The thickness of a film with (010) faces is sought at which the minimum direct gap of Bi2O3 (P2_1/c) comes to 2.96 eV, to within 0.04 eV. Runs use rSCAN with VASP 6.6.1. The geometries were relaxed with PBEsol prior to these calculations. Calculations are available only at 4, 8.1, 12.1 and 16.2 Å.

At 12.1 Å, the starting point, the result is 2.73 eV. The value lies below the target, and a probe at 4 Å follows to find the direction. It returns 3.52 eV. With the target between the values at 4 Å and 12.1 Å, 8.1 Å is tried next and gives 2.99 eV. This satisfies the tolerance. No more settings are tried.